The formation energy is to be -2.07 eV/atom, within 0.06 eV/atom, for one of 10 crystals of space group Pnma. Candidates are calculated singly with PBE+U, using VASP.

Earlier calculations give the volume per atom of each candidate, listed below.

| candidate | volume per atom (Å³) |
|---|---|
| EuSc2PtSi3 | 19.01 |
| NaVGeO4 | 11.97 |
| CrInO3 | 11.04 |
| NaVMnO4 | 13.02 |
| SrGdCuSe3 | 25.40 |
| MnFeAgO4 | 11.82 |
| EuTcGe | 20.68 |
| GdPt2Ge | 18.92 |
| V2TlO4 | 14.21 |
| CaCr2O4 | 10.74 |

In earlier results for crystals of space group Pnma, the volume per atom and formation energy mostly rise together, a larger volume per atom going with a higher formation energy. This shapes the choice.

Candidate 1 is EuTcGe, with a formation energy of -0.11 eV/atom.

Too high. We therefore take CaCr2O4, whose volume per atom is smaller (10.74 Å³), and obtain -2.70 eV/atom.

A straight line through the last two results puts the target at a volume per atom of about 13.16 Å³. Of those left, NaVMnO4 is nearest (13.02 Å³) and gives -2.31 eV/atom.

Linearly, the target corresponds to a volume per atom of about 14.42 Å³. Among the remaining crystals, V2TlO4, with 14.21 Å³, is nearest. It gives -2.07 eV/atom.

This crystal therefore meets the requirement, which ends the search.